# Target uniaxial stress of YSc2In2N5 (Imm2) and the corresponding strain along [100] under uniaxial stress

This memo sets out a search for the strain along [100] under uniaxial stress giving YSc2In2N5 (Imm2) a uniaxial stress of 2.691 GPa within 0.300 GPa, using PBE calculations in VASP. Calculations can only be run at the following settings: -1, -0.5, +0.5 and +1 %.

The first run, at -0.5 %, gives -1.502 GPa. The result stands too low, and more stretching needs more tensile stress. On that basis +1 % is chosen next and gives 2.877 GPa. This is within tolerance of the target, so the search ends after two runs.